We ask which of 14 crystals of four elements has a mean nearest-neighbour distance of 2.1701 Å, within 0.0300 Å. We compute the mean nearest-neighbour distance for one candidate at a time with PBEsol in the unnamed code. The following table gives the known mean atomic mass for all candidates.

```
candidate    structure  mean atomic mass (u)
Mn3Cu2PtSb3       P3m1                 94.70
MgZn5Te3Se3       P3m1                 80.91
Ti4PdPt3Ge4      P-43m                 97.80
Zn2Cd2TeS3          Pm                 72.42
CoCuAgSn          Pmmm                 87.26
ZrTiPb2O6         I4/m                 64.95
Mg4SiGeO8        F-43m                 23.28
Cd2Hg2Te3Se       P3m1                135.97
AlGaAg2O4         R-3m                 47.06
Ta3WSi4Ge4          Cm                 94.13
ZnAg2SnS4        I-42m                 66.01
Ga2In4Sb5P        P3m1                103.21
YV2GaO8            I-4                 32.38
TaCr3CN3          P3m1                 48.87
```

Previous results on crystals of four elements indicate that the mean nearest-neighbour distance is mostly larger where the mean atomic mass is higher. The search relies on this trend.

Our first candidate, Cd2Hg2Te3Se, yields 2.7512 Å. The value lies above the target, so we move to a lower mean atomic mass. MgZn5Te3Se3 has 80.91 u and gives 2.5143 Å. The result is too high. We therefore pick a crystal with a lower mean atomic mass: TaCr3CN3, at 48.87 u. It gives 2.0384 Å. A linear estimate from the last two results suggests a mean atomic mass near 57.74 u. The closest remaining candidate is ZrTiPb2O6, with 64.95 u. Its result is 2.1097 Å. By a linear estimate, the target corresponds to a mean atomic mass of about 78.57 u. Zn2Cd2TeS3, at 72.42 u, is the nearest remaining choice. It yields 2.4025 Å. The last two results define a straight line. It meets the target at a mean atomic mass of roughly 66.49 u. We take ZnAg2SnS4 (66.01 u), the nearest candidate left, and obtain 2.3908 Å. The search ends without a match. The results so far and the search rule place the wanted crystal at a mean atomic mass between 64.95 u and 66.01 u. No untried candidate has a mean atomic mass in that range. The closest result was that of ZrTiPb2O6, at 2.1097 Å.